For BaTe (rock salt), the biaxial strain in the (001) plane was varied to bring the strain normal to the plane to −0.278 %, within 0.050 %. Each run was a MACE-MPA-0 calculation in MACE 0.3.16. For this question, the available settings were -2, -1, +1 and +2 %, and each run used one of these values.

The search began at +2 %, with a result of −0.555 %.
At this point the value was too low. From physics, a crystal that is stretched in a plane usually gets thinner across it. Following this, +1 % was run next and gave −0.275 %.
Since this lay within the tolerance, no further runs were needed, and two runs had been made in total.
By interpolating between the runs, I estimated that exactly −0.278 % would be reached at about +1.01 %.